**The share of P replaced by As required for a chosen lattice parameter a in VP (NiAs type)**

At which share of P replaced by As does the lattice parameter a of VP (NiAs type) come to 3.250 Å, to within 0.008 Å? We answer this question with optB88-vdW calculations in CP2K. Runs may be carried out at 0, 33.3, 50, 83.3 and 100 %, and at no other settings.

The calculation at 0 %, our starting point, gives 3.179 Å.
The first run was placed at one end of the range of settings, and its result came out too low. Only settings on one side are left to try, so the search moves to 50 %, which gives 3.274 Å.
Drawing a straight line through the two most recent points, we expect the target at roughly 37 %. The closest setting we can use is 33.3 %. It gives 3.245 Å.
The result therefore meets the target within the tolerance. In total, three runs were needed.